## Determination of the pressure that gives MgZnCd2Te4 (Pm) a specified minimum direct gap

The aim is to determine at which pressure the minimum direct gap of MgZnCd2Te4 (Pm) reaches 2.735 eV, within 0.020 eV. This is addressed with calculations at the PBE0@PBE level in GPAW. The crystal structures had been relaxed with r2SCAN beforehand. Calculations are available only at 0, 1.5, 3, 4.5 and 6 GPa.

The search begins at 0 GPa, where the result is 2.461 eV. A value that is too low at the very edge of the range leaves only one direction open. Accordingly, 3 GPa is tried next, with a result of 2.678 eV. The target has not yet been reached, although the last step went the right way. The next calculation is carried out beyond the previous setting, at 4.5 GPa, giving 2.769 eV. The target of 2.735 eV lies between the results for 3 GPa and 4.5 GPa, which are neighbouring settings, but neither result is within the tolerance. The closer of the two is 4.5 GPa, with 2.769 eV. Linear interpolation between the two results reaches the target at about 3.9 GPa.